The question is which of 9 crystals of space group Cm reaches a density of 4.52 g/cm³ within 0.09 g/cm³. Calculations with PET-MAD-S 1.6+D3(BJ) in UPET 0.3.1 address one candidate at a time.

Candidates, with mean atomic mass as already known:

```
candidate   mean atomic mass (u)
Ga3Te2Se                      91
HfSeS                         97
SnPI                          92
Al5Ga3As8                     59
SbP5                          46
HfPtSe2S2                     99
AlGaSe3                       67
Sc2Al3GaN6                    27
Ga2SeS                        63
```

For crystals of space group Cm, earlier results indicate that mean atomic masses and densities mostly rise together. Candidates are chosen accordingly.

1. Starting with AlGaSe3, the calculation gives 5.00 g/cm³.
2. Above target. Ga2SeS, whose mean atomic mass is lower at 63 u, gives 4.55 g/cm³.

This crystal matches the target of 4.52 g/cm³. The search ends after two runs.